## Films that contain germanium: selection by work function

Candidates are drawn from 10 films that contain germanium, and for each in turn the work function is calculated with r2SCAN in VASP. The aim is a value of 5.13 eV, within 0.08 eV. Values of the mean nearest-neighbour distance from earlier calculations are given for each candidate in the table below.

| candidate | crystal structure | film | mean nearest-neighbour distance (Å) |
|---|---|---|---|
| GeC5(11-20) | P3m1 | 6.9 Å | 1.5551 |
| CoNiGe2(010) | Pmn2_1 | 5.3 Å | 2.3418 |
| LaScGe(100) | I4/mmm | 8.6 Å | 2.9307 |
| AlGeP(11-20) | P3m1 | 5.9 Å | 2.3486 |
| LaIrGe3(100) | I4mm | 8.8 Å | 2.5841 |
| PtGe(001) | Pnma | 6.1 Å | 2.5082 |
| WMoSi3Ge(010) | Amm2 | 4.6 Å | 2.5231 |
| TiCoSiGe(100) | Pmn2_1 | 3.8 Å | 2.3426 |
| BaPtGe(001) | P2_13 | 10.1 Å | 2.6416 |
| Cu2GeSe3(010) | Imm2 | 17.5 Å | 2.3611 |

The choice is guided by earlier results for films that contain germanium, in which a larger mean nearest-neighbour distance is mostly accompanied by a smaller work function. BaPtGe(001) is taken first. Its work function is 2.88 eV. With the result below the target, GeC5(11-20) follows, having a mean nearest-neighbour distance of 1.5551 Å, which is smaller. Its result is 5.16 eV. With the target of 5.13 eV met within the tolerance, the search ends here, after two runs, with this crystal.